The task was to identify which of 9 crystals that contain iodine has a minimum direct gap of 2.998 eV within 0.070 eV. The minimum direct gap was computed successively for individual candidates with HSE03 in VASP 6.6.1. Prior to these calculations, the geometries were relaxed with PBE.

The known values of the mean atomic mass for the candidates are given in the following table.

```json
[
  {"candidate": "RbAgI2", "structure": "P-3m1", "mean atomic mass (u)": 111.8},
  {"candidate": "Cs2GePbI6", "structure": "P4/mmm", "mean atomic mass (u)": 130.7},
  {"candidate": "Rb5ICl4", "structure": "P4/mmm", "mean atomic mass (u)": 69.6},
  {"candidate": "Na5ICl4", "structure": "P4/mmm", "mean atomic mass (u)": 38.4},
  {"candidate": "Tl5ICl4", "structure": "P4/mmm", "mean atomic mass (u)": 129.1},
  {"candidate": "K5ICl4", "structure": "P4/mmm", "mean atomic mass (u)": 46.4},
  {"candidate": "Cs5ICl4", "structure": "P4/mmm", "mean atomic mass (u)": 93.3},
  {"candidate": "RbKIBr", "structure": "P4/mmm", "mean atomic mass (u)": 82.8},
  {"candidate": "Cs3IBr2", "structure": "P-6m2", "mean atomic mass (u)": 114.2}
]
```

The choice of candidates was guided by earlier results for crystals that contain iodine, in which a higher mean atomic mass mostly goes with a smaller minimum direct gap.

The calculation for Rb5ICl4, taken first, gives 4.654 eV. To lower the result, we selected a crystal with a higher mean atomic mass: Cs3IBr2, at 114.2 u. Its calculation yields 4.469 eV. Since the result is too high, Cs2GePbI6, whose mean atomic mass is higher at 130.7 u, was calculated next, giving 1.242 eV. Fitting a straight line to the last two points, the target corresponds to a mean atomic mass near 121.7 u. Tl5ICl4, at 129.1 u, is the nearest candidate left and yields 2.974 eV. With the tolerance met, this crystal is identified as the one sought.